Among 13 sheets that contain gallium, one with a band gap of 0.418 eV, within 0.060 eV, was sought. Candidates were calculated one after another with PBEsol, using GPAW 26.7.0. Earlier calculations had given the mean nearest-neighbour distance for each candidate, listed in the table below.

```
candidate,mean nearest-neighbour distance (Å)
GaAgTeSe,2.53
AlGaTeSe,2.51
GaIn2Bi3Te3Se6,2.81
GaIn2As3Te3Se6,2.68
Ga3In3Se4S2,2.47
GaIn3SeS3,2.46
CrGaS2I2,2.51
Al3Ga5Te4Se2S2,2.46
AlGa2In3Te2Se4,2.54
Al5GaTe3Se3,2.51
Al3GaIn2S9,2.36
GaIn2Sb3Te3Se6,2.77
Ga6TeSe5,2.47
```

In earlier results for sheets that contain gallium, those with a larger mean nearest-neighbour distance tended to have a smaller band gap. Candidates were chosen with this in mind. For the first candidate, Al3Ga5Te4Se2S2, the result was 1.671 eV. Too high. The search moved to a larger mean nearest-neighbour distance and chose GaIn2As3Te3Se6, at 2.68 Å, which gave 0.503 eV. The result was too high, so a crystal with a larger mean nearest-neighbour distance was taken next: GaIn2Sb3Te3Se6, whose mean nearest-neighbour distance is 2.77 Å. It gave 0.428 eV. With this result the crystal sought was found, and no further candidates were calculated.